Which of 9 crystals of space group Im-3m that contain ruthenium has a Grüneisen parameter of 1.667, within 0.010? Calculations with PET-OMAD-S in UPET 0.3.1 answer this, one candidate at a time.

Earlier calculations provide the formation energy for every candidate, as collected below.

```
candidate  formation energy (eV/atom)
ScZr3Ru4                       -0.660
ScTi3Ru4                       -0.700
TiRu4Si3                       -0.832
Al3Ru4Si                       -0.694
Ti3Ru4Si                       -0.820
Sc3TiRu4                       -0.563
Sc3ZrRu4                       -0.577
Al4RuOs3                       -0.415
Ti4Be3Ru                       -0.246
```

Earlier results for crystals of space group Im-3m that contain ruthenium show that those with a higher formation energy mostly have a smaller Grüneisen parameter. This guides the choice among the candidates.

A first calculation, for Ti3Ru4Si, gives 1.841. To bring the result down, a crystal with a higher formation energy is chosen, namely ScZr3Ru4 at -0.660 eV/atom, and it yields 1.681. This is too high, so a crystal with a higher formation energy comes next: Sc3ZrRu4, whose formation energy is -0.577 eV/atom. It gives 1.674. With this value inside the tolerance, the crystal in question has been found.